The aim here is to find the biaxial strain in the (001) plane at which the volume per atom of Si13Ge3 (Cm) reaches 20.89 Å³, within 0.04 Å³. This is done with calculations using PET-OMAD-S in UPET 0.3.1. No settings other than -1.6, -0.8, 0, +0.8 and +1.6 % can be used in the calculations.

The first run, at 0 %, gives 20.46 Å³.

The current result is too low. From physics it is known that stretching a crystal usually gives it more volume. Following this, the next run used +1.6 % and gave 20.86 Å³.

Since this lies within the tolerance, no further runs are needed.